**Search over pressure for a target Fermi velocity of ScRu (CsCl type)**

The aim was to find the pressure at which the Fermi velocity of ScRu (CsCl type) reached 5.58 ×10⁵ m/s, within 0.02 ×10⁵ m/s. Each run was a TPSS calculation in VASP. The settings open to the runs were limited to 0, 2, 4, 6 and 8 GPa.

A first run was made at 0 GPa, giving 5.33 ×10⁵ m/s. Because the first run had already used an extreme setting and its value was too low, the search could only move in one direction. The next run used 4 GPa, which gave 5.50 ×10⁵ m/s.

From the last two runs, a linear estimate placed the target near 5.9 GPa. The closest setting that could be used was 6 GPa, where the value was 5.58 ×10⁵ m/s. Since this lay within the tolerance, the search was complete.